**Dependence of the mean nearest-neighbour distance of K (bcc) on share of K replaced by W, with a search for a set value**

For K (bcc), the share of K replaced by W is sought at which the mean nearest-neighbour distance comes to 2.7339 Å, with a tolerance of 0.0400 Å. Each run uses PBE as implemented in VASP 6.6.1. The available runs are restricted to the settings 0, 25, 50, 75 and 100 %.

At 50 %, the first run yields 3.2096 Å. The value is too high, but one run alone does not indicate the direction of change, so a second run follows at 75 %, giving 2.8619 Å.

The last step brought the result closer without reaching the target. A further step to 100 % gives 2.7582 Å. With this result the target of 2.7339 Å is met within the tolerance, and the search ends.